To find the pressure at which Li2SbH2Cl (Pm) has a volume per atom of 14.0 Å³ (within 0.3 Å³), I ran a series of PBE calculations with CP2K. The calculations can only be done at 0, 2.5, 5 and 7.5 GPa, not at values in between.

The first run, at 0 GPa, gives 19.1 Å³. Because pressure lowers the volume per atom, a result that is too high points toward 2.5 GPa. Running that setting gives 15.8 Å³.

A straight line through the last two runs reaches the target at about 3.9 GPa. The nearest available setting is 5 GPa, which gives 14.5 Å³. The direction was right, but the step was too small. Going further, to 7.5 GPa, yields 13.2 Å³. Both 5 GPa and 7.5 GPa were run, and the target of 14.0 Å³ sits between their results, but neither is close enough to count. Of the two, 5 GPa is closer at 14.5 Å³. Drawing a straight line between the two results gives an estimate of about 6.0 GPa.